A crystal with a specified effective electron mass from among crystals that contain potassium

Among 12 crystals that contain potassium, we searched for one with an effective electron mass of 0.21 mₑ, within 0.05 mₑ, calculating one candidate at a time with VASP 6.6.1 at the LDA level. The geometries were taken from earlier relaxations performed with PBE.

From earlier calculations, the band gap is available for all candidates. These values are listed below.

```
candidate  structure  band gap (eV)
KNaPdH4        I-4m2          2.142
K5AgS3         P-62m          0.958
K3Cd2Cl7      I4/mmm          2.208
K4TaSbO6          P3          2.818
CsKPdBr4        Pmmm          1.176
K4Ag2BiSb       Amm2          0.838
KIn2AgTe4        I-4          0.311
K2SnPbCl6     P4/mmm          1.196
KNaH2S2           Pm          2.562
KAu2Br3         Cmcm          2.328
KYC4            C2/m          2.061
K4VSbO6           P3          1.695
```

Earlier results for crystals that contain potassium show that those with a larger band gap mostly have a larger effective electron mass. This guides the choice among the candidates.

Calculated first, K4TaSbO6 has an effective electron mass of 1.39 mₑ.

Being too high, this led us to a candidate with a smaller band gap, namely K5AgS3 (0.958 eV), for which the calculation gives 0.28 mₑ.

A linear estimate from the last two results places the target near a band gap of 0.841 eV. The closest remaining candidate is K4Ag2BiSb, with 0.838 eV. It gives 0.19 mₑ.

With this result, the search has found the crystal it was looking for, after three runs.